The question is which of 12 crystals that contain aluminium has a shear modulus of 25.5 GPa, within 2.0 GPa. The shear modulus is calculated for one candidate at a time with PET-OMat-S in UPET.

The volume per atom of each candidate, known from earlier calculations, is listed in the table below.

\begin{tabular}{lrr}
\hline
candidate & structure & volume per atom (Å³) \\
\hline
Al2Ga2SbAs3 & Cmm2 & 25.24 \\
Ce2AlCo2As & P4mm & 19.66 \\
AlGaIn3Sb5 & R3m & 33.95 \\
TiNb2Al8 & C2/m & 16.19 \\
Al6InN7 & R-3m & 9.05 \\
ZnAlSbTe & R3m & 29.90 \\
YAlIn2N4 & Pm & 15.15 \\
ScAlP2 & P3m1 & 23.51 \\
Al2Cu2SeS3 & C2 & 19.49 \\
Al4NiAu & Cccm & 15.79 \\
Ta6AlGa & Pm-3 & 17.58 \\
AlGaCu & half-Heusler & 16.11 \\
\hline
\end{tabular}

Among crystals that contain aluminium, a larger volume per atom has mostly been found together with a lower shear modulus in earlier results. The choice of the next candidate was guided by this.

The first candidate is TiNb2Al8, for which 80.4 GPa is obtained. Too high a value is found, so the search moves to a larger volume per atom. For Al2Ga2SbAs3, with 25.24 Å³, 36.3 GPa is obtained. Fitting a straight line to the last two results gives a volume per atom of about 27.46 Å³. So ZnAlSbTe is next, at 29.90 Å³. Its result is 25.6 GPa. This crystal is therefore the one that was sought, and the search ends after three runs.